Search for the biaxial strain in the (100) plane at which TiCrCuS4 (Imma) reaches a set volume per atom

Aim: the biaxial strain in the (100) plane that brings the volume per atom of TiCrCuS4 (Imma) to 17.713 Å³, within 0.020 Å³. Method: r2SCAN in VASP 6.6.1. The set of settings I can compute is fixed to -0.5, 0, +0.5 and +1 %, and no other setting can be checked.

Run 1 is at 0 %. It gives 17.508 Å³.

The result so far is too low. Since stretching a crystal usually gives it more volume, I move to +1 %, which gives 17.722 Å³. This is close enough to 17.713 Å³, so no further run is needed.